# Density of Mg2CdAsP (P3m1) as a function of biaxial strain in the (0001) plane

At which biaxial strain in the (0001) plane does Mg2CdAsP (P3m1) reach a density of 4.22 g/cm³, within 0.01 g/cm³? This is determined by calculations with PBE in VASP. The data set contains runs at -1.2, 0, +1.2 and +2.4 % and at no other settings.

The first run, at 0 %, gives 4.18 g/cm³. -1.2 % is chosen next. The value so far is too low, and stretching a crystal usually lowers its density. The run with -1.2 % gives 4.24 g/cm³. Result: no setting within the tolerance. Neighbouring settings -1.2 % and 0 % give values on either side of 4.22 g/cm³. The nearer one is -1.2 %, at 4.24 g/cm³. Interpolating linearly, 4.22 g/cm³ would be reached at about -0.8 %.